Among 9 films that contain mercury, a crystal with a band gap of 2.50 eV, within 0.09 eV, is sought. Each band gap comes from an LDA calculation in SIESTA, done one candidate after another.

For the candidates, earlier calculations provide the mean nearest-neighbour distance listed here.

```
candidate	crystal structure	film	mean nearest-neighbour distance (Å)
Zn3Hg2F10(001)	–	8 Å, Hg at the surface	2.00
CdHgS2(11-20)	R3m	8.3 Å	2.46
CdHgSeS(11-20)	R3m	8.5 Å	2.51
ZnHgPd2(101)	–	9 Å, Hg at the surface	2.56
HgSe(110)	zinc blende	17.4 Å	2.59
Hg3TeSe2(110)	–	7 Å, Se at the surface	2.69
Hg2AsI(11-20)	R3m	6.7 Å	2.62
Zn2CdHg3Te6(010)	Cm	20.1 Å	2.68
ZnHgTeSe(11-20)	P3m1	4.3 Å	2.49
```

For films that contain mercury, earlier results indicate that the band gap is mostly smaller where the mean nearest-neighbour distance is larger, which informs the choice of candidate.

Starting with HgSe(110), the band gap comes out as 0.23 eV. Since the result is too low, Zn3Hg2F10(001) is chosen for its smaller mean nearest-neighbour distance (2.00 Å). It gives 2.47 eV. With the target of 2.50 eV met within the tolerance, this crystal is the one that was looked for.